Our goal is a formation energy of −0.3904 eV/atom, within 0.0600 eV/atom, and the candidates are 13 crystals that contain titanium. Each is calculated separately with PET-OMat-S using UPET 0.3.1.

The table below lists, for each candidate, the mean nearest-neighbour distance obtained in earlier calculations.

| candidate | structure | mean nearest-neighbour distance (Å) |
|---|---|---|
| TiPd3 | I4/mmm | 2.7750 |
| MgTiTlAg | F-43m | 2.9449 |
| TiAl2 | P-3m1 | 2.8345 |
| Ti5Al3N8 | C2/m | 2.0592 |
| HfTi3Si4 | Pmc2_1 | 2.5063 |
| TiIn | WC type | 3.0138 |
| HfTiS4 | P2_1/m | 2.4935 |
| Ti6BC3 | Amm2 | 2.1648 |
| Ti3CrCN3 | Cm | 2.0738 |
| Ti5C2N3 | C2/m | 2.1246 |
| Ti2SnC | P6_3/mmc | 2.3494 |
| HfTiTa2Nb2C6 | P3m1 | 2.2323 |
| Ti2CrSi6 | C222 | 2.4978 |

Since earlier results for crystals that contain titanium show that a larger mean nearest-neighbour distance mostly goes with a higher formation energy, the mean nearest-neighbour distance of each candidate serves as a guide in choosing which one to try.

For the first candidate, Ti5Al3N8, the formation energy is found to be −1.4931 eV/atom. Because the last value is too low, the next candidate should have a larger mean nearest-neighbour distance. TiPd3, at 2.7750 Å, is chosen and yields −0.6139 eV/atom. A linear estimate from the last two results places the target at a mean nearest-neighbour distance of roughly 2.9570 Å. Among those left, MgTiTlAg, with 2.9449 Å, is nearest, and its result is 0.0570 eV/atom. From the last two points, a straight line reaches the target at a mean nearest-neighbour distance of about 2.8316 Å. We therefore calculate TiAl2, whose mean nearest-neighbour distance of 2.8345 Å is closest, and obtain −0.1633 eV/atom. At this point the search comes to an end without finding the crystal it was after. Both the guiding rule and the earlier results indicate a mean nearest-neighbour distance between 2.7750 Å and 2.8345 Å, but among the candidates not yet tried there is none whose mean nearest-neighbour distance lies between these bounds. The closest of the computed values was that of TiPd3, namely −0.6139 eV/atom.